We need the biaxial strain in the (0001) plane that brings the density of SnS2 (P6_3mc) to 4.48 g/cm³, within 0.01 g/cm³. Runs are made with PET-MAD-S 1.6+D3(BJ) in UPET. The calculations cover -1, 0, +1 and +2 %. No other settings are available.

We begin at +1 % and get 4.36 g/cm³.

The last result was too low. The next step follows because stretching a crystal usually lowers its density. It is -1 %, which gives 4.47 g/cm³. This falls within the tolerance, and the search is done.